For 11 crystals of space group P2/m that contain oxygen, the band gap is calculated with PBEsol in VASP, candidate by candidate, until one reaches 1.13 eV within 0.10 eV. A prior relaxation with PBE provided the crystal structures for these calculations.

Each candidate's mean atomic mass is available in advance and appears in the table below.

| candidate | mean atomic mass (u) |
|---|---|
| Mg3ZnO4 | 25.3 |
| HfTi3O8 | 37.5 |
| Ti3SiO8 | 25.0 |
| SiGeSn2O8 | 38.8 |
| ZrHf3O8 | 62.9 |
| RhIr3O8 | 67.3 |
| SiGe3O8 | 31.2 |
| ZrTi3O8 | 30.2 |
| Zr3SiO8 | 35.8 |
| Ta3RhO8 | 64.5 |
| Pt3RhO8 | 68.0 |

In crystals of space group P2/m that contain oxygen, the band gap is mostly smaller when the mean atomic mass is higher, as earlier results show. The search uses this trend to pick candidates.

The first candidate is SiGe3O8, with a band gap of 1.83 eV. With the value too high, SiGeSn2O8 follows, with a higher mean atomic mass of 38.8 u. It yields 1.10 eV. This crystal meets the target of 1.13 eV, found after two runs.